A search for a target volume per atom of SrPbCl4 (R-3m) by adjusting the strain along [11-20] under uniaxial stress

The question here is which strain along [11-20] under uniaxial stress brings the volume per atom of SrPbCl4 (R-3m) to 28.94 Å³ within 0.02 Å³. It is answered with PET-MAD-S 1.6 calculations in UPET 0.3.1. The choice is limited to 0, +1.5, +3 and +4.5 %, because runs were possible only at these settings.

A first run at 0 % results in 28.59 Å³. Up to this point the value was too low. It is known that stretching a crystal usually gives it more volume, so the search moved to +1.5 % and obtained 28.70 Å³. From a straight line through the last two runs, the target should be reached near +4.8 %. The run at +4.5 %, the nearest available setting, gives 28.95 Å³. The result lies close enough to 28.94 Å³ to count as a match, and the search stopped here.